**Adjusting the volume per atom to set the pressure of BiS (CsCl type)**

At which volume per atom does the pressure of BiS (CsCl type) reach −3.8 GPa, within 0.3 GPa? We answer this with a series of PBEsol calculations in the unnamed plane-wave code. Because the runs could be performed only at 20.963, 21.4, 22.274, 22.71, 22.938 and 32.071 Å³, the search for the wanted value is restricted to these settings.

At 20.963 Å³, the initial run gives 3.7 GPa. The value so far was too high. Because a smaller volume means a higher pressure, the next run used 22.71 Å³, which gave −3.0 GPa. From the last two runs, a linear estimate puts the target at roughly 22.92 Å³. At 22.938 Å³, the closest setting available, the result is −3.7 GPa. That is close enough to the target of −3.8 GPa, and the search is complete after three runs.